H5C9SClO (P-1): setting the lattice parameter c by pressure

This brief seeks the pressure that brings the lattice parameter c of H5C9SClO (P-1) to 11.2171 Å within 0.0300 Å, using r2SCAN+D4 in the unnamed code. The choice of setting is confined to 0, 2, 4 and 8 GPa.

The first run, at 2 GPa, gives 10.9774 Å. So far the value is too low. It is known that pressure usually shortens the lattice parameters. Accordingly, 0 GPa is tried next and gives 11.2219 Å. The run at 0 GPa gives 11.2219 Å, which meets the target of 11.2171 Å. Between the runs, exactly 11.2171 Å corresponds to about 0.04 GPa by interpolation.